The question is at what shear strain between [0001] and [1-100] the mean nearest-neighbour distance of NbN (WC type) equals 2.2208 Å, give or take 0.0010 Å. Each run is a PBEsol calculation in SIESTA 5.4.2. The available settings are 0, +0.75, +1.5 and +2.25 %, and no others.

A first run at +0.75 % comes out at 2.2125 Å. That falls short of the target. A second run at +1.5 % should show the direction, and it gives 2.2045 Å.

Going by a straight line through the last two results, the target should be near -0.03 %. At 0 %, the nearest setting, we get 2.2206 Å. That matches 2.2208 Å within the tolerance, so no more runs are needed.